Our goal: tune the biaxial strain in the (0001) plane until the volume per atom of TiSi3C4 (P3m1) comes to 11.26 Å³, to within 0.02 Å³. Each run is a PBEsol calculation done in GPAW 26.7.0. Keep in mind that runs are possible only at -0.8, 0, +0.8 and +1.6 %, and at no other setting.

First we try +0.8 %. The result is 11.13 Å³. The value so far is too low. We know that stretching a crystal usually gives it more volume, so the next setting should be on the side this points to. That is +1.6 %, and it gives 11.27 Å³. This result is close enough to the target of 11.26 Å³, which ends the search.